At which share of Te replaced by S does In3Sb3Te8Se (Cm) reach a mean nearest-neighbour distance of 2.775 Å, within 0.020 Å? We answer this with PBE+D3 calculations in SIESTA. We can run at 0, 37.5, 50, 75 and 100 % only.

At 75 %, the first result is 2.723 Å. Since the result falls short and a single run cannot show the direction, we probe 37.5 %. The result is 2.818 Å. From a straight line through the two latest results, the target should lie near 54 %. The closest setting, 50 %, gives 2.776 Å. That is close enough to the target of 2.775 Å, and the search stops here.

Below is every run from this study, in chronological order.

| share replaced (%) | mean nearest-neighbour distance (Å) |
|---|---|
| 75 | 2.723 |
| 37.5 | 2.818 |
| 50 | 2.776 |